Goal: find the biaxial strain in the (0001) plane that brings the Fermi velocity of NiRu (R-3m) to 2.98 ×10⁵ m/s, give or take 0.01 ×10⁵ m/s. Method: PBEsol, code: VASP. Only 0, +1.2, +2.4 and +3.6 % are available as settings for a run.

The first run, at 0 %, gives 3.19 ×10⁵ m/s. Because the first run already used an extreme setting and its value was too high, the search can only move in one direction. We tried +1.2 % next, which gives 3.14 ×10⁵ m/s. Going further in the same direction, we run at +3.6 % and obtain 2.98 ×10⁵ m/s. This is close enough to the target of 2.98 ×10⁵ m/s, and the search stops after three runs.